### Finding the biaxial strain in the (100) plane at which MgHfTiO5 (Amm2) reaches a target minimum direct gap

Which biaxial strain in the (100) plane gives MgHfTiO5 (Amm2) a minimum direct gap of 3.32 eV? We accept results within 0.01 eV. The calculations use CP2K with PBE. We did not relax the structures again. They had been relaxed with PBEsol before. The choice is limited to -3, -2, -1 and 0 %. A run at a setting in between is not possible.

The first run, at 0 %, gives 3.27 eV. The first run already sat at an end of the range and came out too low. So the search can only move in one direction. We try −2 % next. It gives 3.36 eV. A straight line through the last two runs reaches the target at about −1.1 %. The nearest available setting is −1 %. It gives 3.32 eV. That is close enough. −1 % gives 3.32 eV, which matches the target of 3.32 eV.